Aim: find the biaxial strain in the (001) plane at which ZnCdHgTe3 (Imm2) has a density of 6.32 g/cm³, within 0.01 g/cm³. Method: r2SCAN, run in VASP. The available settings are -3, -1.5, 0, +1.5 and +3 %, and no others.

The first run, at +3 %, gives 6.26 g/cm³.

+1.5 % is tried next because the value so far is too low and stretching a crystal usually lowers its density. The result is 6.32 g/cm³. +1.5 % is the answer, with 6.32 g/cm³. In total the search used two runs.